The aim of this search is a band gap of 1.902 eV within 0.070 eV among 10 crystals of space group Imma. The band gap of each candidate was calculated individually with LDA in CP2K. The table below gives the known mean atomic mass for every candidate.

| candidate | mean atomic mass (u) |
|---|---|
| Pb4Se3S | 137.22 |
| Si2Ge | 42.93 |
| Sn4Se3S | 92.98 |
| MgTiO3 | 24.03 |
| TiZnO3 | 32.25 |
| Pb2C | 142.14 |
| GaInCdO4 | 51.56 |
| Ge4Se3S | 69.94 |
| In2PTe | 97.05 |
| Cd2SnO4 | 58.22 |

Earlier results for crystals of space group Imma show that those with a higher mean atomic mass mostly have a smaller band gap. I used this to guide the choice of the next candidate.

1. Starting with In2PTe, I obtain 0.000 eV.
2. Because this is too low, I picked MgTiO3 next, with a lower mean atomic mass (24.03 u). The calculation yields 1.942 eV.

This crystal is therefore the one I was looking for.